It is asked at which biaxial strain in the (001) plane the minimum direct gap of Mg3ZnO4 (Cmmm) reaches 3.589 eV, within 0.010 eV. The question is answered by calculations with PBEsol in VASP. The settings open to calculation are restricted to -3, -2, -1 and 0 %.

A first calculation is made at 0 %, giving 3.342 eV. The first run was made at the outermost setting available, and the value it gave lies below the target. Only settings on one side therefore remain, and the next run is made at -1 %, which gives 3.429 eV.

A linear estimate from the last two runs places the target at about -2.8 %. The run is therefore made at -3 %, the nearest available setting, and yields 3.591 eV. The deviation from the target of 3.589 eV is within the tolerance, so the search stops here, after three runs in all.